Our goal is a crystal with a maximum zone-centre phonon frequency without LO shift of 700 cm⁻¹, allowing 20 cm⁻¹ either way. There are 10 crystals that contain phosphorus to choose from, and each calculation, done with r2SCAN+rVV10 in VASP, covers one of them.

The table below lists the bulk modulus of each candidate, known from earlier calculations.

\begin{tabular}{lr}
\hline
candidate & bulk modulus (GPa) \\
\hline
In3As2P (I-4m2) & 63.3 \\
Al3As2P (I-4m2) & 82.7 \\
Al2In2SbP3 (Pm) & 69.9 \\
B2PN (P-6m2) & 94.6 \\
BP (P6\_3/mmc) & 73.2 \\
Al3AsP2 (P3m1) & 87.3 \\
AlGaSbP (Pmm2) & 70.0 \\
AlGaBiP (Pmm2) & 63.4 \\
BP (P-6m2) & 71.2 \\
AlGa2SbP2 (P3m1) & 75.5 \\
\hline
\end{tabular}

This trend holds for crystals that contain phosphorus in earlier results: a higher bulk modulus mostly comes with a higher maximum zone-centre phonon frequency without LO shift. It helps us decide which candidate to try.

The first candidate is AlGaBiP. Its maximum zone-centre phonon frequency without LO shift comes out as 390 cm⁻¹. This is too low, so a crystal with a higher bulk modulus is chosen next: AlGa2SbP2, with a bulk modulus of 75.5 GPa. It gives 431 cm⁻¹. Since the result is too low, Al3AsP2 comes next. Its bulk modulus of 87.3 GPa is higher. The calculation gives 448 cm⁻¹. Being below the target, the result points to a higher bulk modulus. For B2PN (bulk modulus 94.6 GPa), the calculation gave 1366 cm⁻¹. At this point the exercise has a clear outcome. Following the rule, the wanted crystal should have a bulk modulus from 87.3 GPa to 94.6 GPa, but no untried candidate lies in that interval. Of the crystals we did compute, Al3AsP2 came nearest, with 448 cm⁻¹. In all, the search took four runs.